I had 9 crystals of space group P2/m and wanted one with a maximum atomic spin moment of 4.3 μB, give or take 0.1 μB. Using PBE in VASP, I calculated the maximum atomic spin moment for one candidate after another. Before these calculations, I had relaxed the crystal structures with PBEsol.

Here is the density of states near the Fermi level of each candidate, as found in earlier calculations.

| candidate | DOS within 0.2 eV of the Fermi level (states/eV per atom) |
|---|---|
| MnGaSe2I | 0.292 |
| TiTa2VGe4 | 0.691 |
| MnFe4Ni5 | 0.836 |
| MnGaSe2Cl | 0.179 |
| MnCr3Se4 | 0.748 |
| MnFe4Pt5 | 0.731 |
| MnGaSe2Br | 0.207 |
| NbVS4 | 0.596 |
| CoNi2Cu | 1.287 |

In earlier results for crystals of space group P2/m, a higher density of states near the Fermi level is mostly paired with a smaller maximum atomic spin moment. I used that pattern to decide which candidate to try.

The first candidate is TiTa2VGe4, and its maximum atomic spin moment comes out as 0.9 μB. That is too low, so next comes a crystal with a lower density of states near the Fermi level: MnGaSe2Cl, with 0.179 states/eV per atom. It gives 4.3 μB. So this is the crystal the search was meant to find.